Working out the strain along [100] under uniaxial stress needed for a given volume per atom in SiO2 (rutile)

We wanted to find the strain along [100] under uniaxial stress at which SiO2 (rutile) had a volume per atom of 7.682 Å³, give or take 0.006 Å³. For that we ran r2SCAN in VASP. Only the settings -3, -2, -1 and 0 % are admissible for the calculations.

At 0 %, the starting point, the calculation gave 7.796 Å³. At this point the value was too high. We knew that stretching a crystal usually gives it more volume, so we moved to -2 %, which gave 7.723 Å³. From the last two runs, a linear estimate gave about -3.1 %. We could not run exactly there, so we took -3 % and got 7.686 Å³. So we had hit the target within the tolerance and stopped.

The table below lists every run described above, in the order they were made.

| strain (%) | volume per atom (Å³) |
|---|---|
| 0 | 7.796 |
| -2 | 7.723 |
| -3 | 7.686 |